# The density of states near the Fermi level of crystals that contain ruthenium: a search for a target value

Our goal is a density of states near the Fermi level of 0.413 states/eV per atom, within 0.040 states/eV per atom, and the candidates are 10 crystals that contain ruthenium. Each is calculated separately with PBE using GPAW. For each candidate, the mean atomic mass is known in advance, as shown in the following table.

| candidate | structure | mean atomic mass (u) |
|---|---|---|
| NiRuGe2 | P4/mmm | 76 |
| HfRu3 | Cu3Au type | 120 |
| CoNi2RuB4 | Pm | 40 |
| RuWMo2 | Heusler | 119 |
| CoRhRu | Imm2 | 88 |
| ZnNiRuSn | P4mm | 86 |
| Ru4SiGe | P-6m2 | 84 |
| KScRu2O6 | Amm2 | 38 |
| Nb2RuC | P6_3/mmc | 75 |
| AlNiIrRu | R3m | 95 |

In earlier results for crystals that contain ruthenium, a higher mean atomic mass has mostly been accompanied by a higher density of states near the Fermi level. We use this trend to decide which of the candidates to examine.

We start with Nb2RuC, for which the calculation gives 0.649 states/eV per atom. Because the last value is too high, the next candidate should have a lower mean atomic mass. CoNi2RuB4, at 40 u, is chosen and yields 0.404 states/eV per atom. This crystal is therefore the one the search was looking for.